Selection among crystals that contain zirconium by maximum zone-centre phonon frequency without LO shift

Among 13 crystals that contain zirconium, we seek one with a maximum zone-centre phonon frequency without LO shift of 764.28 cm⁻¹ within 10.00 cm⁻¹. The maximum zone-centre phonon frequency without LO shift is calculated for one candidate at a time with PBEsol in the unnamed code. The following table gives the volume per atom of the candidates, taken from previous calculations.

| candidate | volume per atom (Å³) |
|---|---|
| Zr2TaSi2 (P4/mbm) | 17.2 |
| Zr4P4C (I4/mmm) | 23.6 |
| Zr2TiPb3O9 (Amm2) | 13.7 |
| ZrHfTiGeO8 (I-4) | 10.4 |
| Zr3WSi2 (Fmm2) | 17.4 |
| ZrSO (P4/nmm) | 13.4 |
| ZrAlCd2 (Heusler) | 19.6 |
| ZrTiTaSi6 (P2) | 14.8 |
| ZrTi3O8 (P2) | 10.7 |
| ZrHfN2 (P4/nmm) | 11.6 |
| Zr2SiC (R-3m) | 15.8 |
| Zr2TaNbN4 (P-6m2) | 11.0 |
| ZrW2N3 (I4/mmm) | 10.5 |

Among crystals that contain zirconium, previous calculations indicate that a larger volume per atom generally accompanies a lower maximum zone-centre phonon frequency without LO shift, and the selection is made accordingly. We begin with ZrTiTaSi6, for which the maximum zone-centre phonon frequency without LO shift comes out as 394.84 cm⁻¹. With the result too low, ZrW2N3 is selected for its smaller volume per atom (10.5 Å³). Its calculated value is 625.71 cm⁻¹. The result being too low, the search proceeds to ZrHfTiGeO8, whose volume per atom of 10.4 Å³ is smaller. It returns 767.38 cm⁻¹. This crystal is therefore the one sought, and the search ends after three runs.